### Finding the right share of S replaced by Te for a chosen volume per atom in WMo3Se3S5 (Pm)

Calculations with rev-vdW-DF2, run in CP2K 2026.2, are used here to find the share of S replaced by Te that brings the volume per atom of WMo3Se3S5 (Pm) to 24.26 Å³ within 0.20 Å³. The search is confined to 0, 20, 60, 80 and 100 %, as these are the only settings at which runs can be made.

At 100 %, the starting point, the result is 24.68 Å³.

With the first run at a limit of the range and its value too high, the remaining candidates all lie on one side. Trying 80 % next gives 23.81 Å³.

The two neighbouring settings 80 % and 100 % straddle the target of 24.26 Å³, but neither result is close enough to count. The smaller miss belongs to 100 %, with 24.68 Å³. Joining the two results with a straight line puts the target at about 90 %.